### Which of the films with (010) faces that contain phosphorus has the wanted electron affinity

An electron affinity of 3.812 eV, within 0.050 eV, is wanted from one of 8 films with (010) faces that contain phosphorus. Calculations with PBEsol in VASP 6.6.1 test the candidates one after another.

From earlier calculations, the candidates have these band gaps:

| candidate | crystal structure | film | band gap (eV) |
|---|---|---|---|
| Al3Ga2AsP4(010) | Cm | 5.8 Å | 0.341 |
| Al2GaInP4(010) | Cm | 7.9 Å | 1.294 |
| SiGeP2(010) | Cm | 6.9 Å | 0.303 |
| Ga3Sb2P(010) | Imm2 | 12.5 Å | 0.221 |
| AlB3P2N2(010) | Cm | 6.1 Å | 0.816 |
| AlIn4Sb2P3(010) | Cm | 4.3 Å | 1.470 |
| Al3AsPN(010) | Imm2 | 3.7 Å | 1.157 |
| Al2Ga3AsP4(010) | Cm | 5.8 Å | 0.318 |

In films with (010) faces that contain phosphorus, a larger band gap tends to come with a smaller electron affinity. Earlier results show this, and it steers the next pick.

SiGeP2(010) is tried first. Its electron affinity is 4.689 eV. Since the value is too high, the next candidate has a larger band gap. That is Al3AsPN(010), with 1.157 eV. Its result is 3.841 eV. This crystal fits. No further candidate is needed.